# Crystals that contain rubidium: selecting by minimum direct gap

Search among 12 crystals that contain rubidium for a minimum direct gap of 4.708 eV, within 0.300 eV. Each minimum direct gap is calculated separately, with HSE06 in Quantum ESPRESSO. Structures: relaxed first with r2SCAN, a separate method. Candidates and their known mean atomic mass:

```json
[
  {"candidate": "RbAu", "structure": "CsCl type", "mean atomic mass (u)": 141},
  {"candidate": "CsRbNaYCl6", "structure": "F-43m", "mean atomic mass (u)": 54},
  {"candidate": "Rb2NaScF6", "structure": "Fm-3m", "mean atomic mass (u)": 35},
  {"candidate": "RbClO3", "structure": "R3m", "mean atomic mass (u)": 34},
  {"candidate": "RbS3Br", "structure": "R3m", "mean atomic mass (u)": 52},
  {"candidate": "Rb2KScF6", "structure": "I4/m", "mean atomic mass (u)": 37},
  {"candidate": "RbNbO3", "structure": "Amm2", "mean atomic mass (u)": 45},
  {"candidate": "RbCdP", "structure": "P4/nmm", "mean atomic mass (u)": 76},
  {"candidate": "RbBrO3", "structure": "R3m", "mean atomic mass (u)": 43},
  {"candidate": "RbBr", "structure": "rock salt", "mean atomic mass (u)": 83},
  {"candidate": "CsRb2ScF6", "structure": "I4/m", "mean atomic mass (u)": 46},
  {"candidate": "RbMgF3", "structure": "cubic perovskite", "mean atomic mass (u)": 33}
]
```

The choice rests on earlier results for crystals that contain rubidium. In these, the minimum direct gap mostly falls as the mean atomic mass rises.

RbBrO3 is calculated first. It gives 5.402 eV. Too high. Next comes a crystal with a higher mean atomic mass, RbS3Br (52 u). Result: 2.865 eV. Linear estimate from the last two results: a mean atomic mass of about 45 u. The nearest remaining candidate is RbNbO3 (45 u). Result: 4.598 eV. This is the crystal that was sought.